Which of 14 crystals that contain scandium has a density of 5.9 g/cm³, within 0.1 g/cm³? The density is calculated for one candidate at a time, with PBE in VASP 6.6.1. The table below lists the mean atomic mass of each candidate, which is already known.

```
candidate            mean atomic mass (u)
Sc3Ta (P6_3/mmc)                     79.0
Sc2Cu3 (P6/mmm)                      56.1
Sc2GaP3 (P-6m2)                      42.1
Sc3Cu2 (P-3m1)                       52.4
Sc2Ga4S (P-3m1)                      57.3
LuSc (WC type)                      110.0
Sc2BSb3 (Cmc2_1)                     77.7
Sc2As3Se3 (R-3m)                     68.9
ScGa3Te (P6/mmm)                     76.3
Sc5S (P-6m2)                         42.8
ScAl2Sb2As (P4/mmm)                  69.6
ScAl2Sb2As (P-3m1)                   69.6
Sc3H (Cmmm)                          34.0
ScGaO (P4/nmm)                       43.6
```

Earlier results indicate that, for crystals that contain scandium, the density is mostly higher where the mean atomic mass is higher. The choice of candidates follows this pattern. First in line is Sc2Ga4S, with a calculated value of 4.8 g/cm³. Too low. A higher mean atomic mass should help, so Sc3Ta (79.0 u) comes next and yields 5.9 g/cm³. This crystal meets the target within the tolerance, which ends the search after two runs.